The aim is to find the pressure that brings the volume per atom of LuTaO4 (P-4m2) to 10.750 Å³, within a tolerance of 0.030 Å³. The calculations are carried out with PBE in VASP. Calculations could be carried out only at the following settings: 0, 3, 6 and 9 GPa.

The series began at 0 GPa, with a result of 11.278 Å³. The present result is too high, and because pressure lowers the volume per atom, the appropriate side of the range is clear. The next run, at 6 GPa, returned 10.921 Å³. A straight line through the last two runs reaches the target at about 8.9 GPa. The nearest available setting, 9 GPa, gave 10.767 Å³. With 10.767 Å³ at 9 GPa, the target of 10.750 Å³ is met. The search is complete after three runs.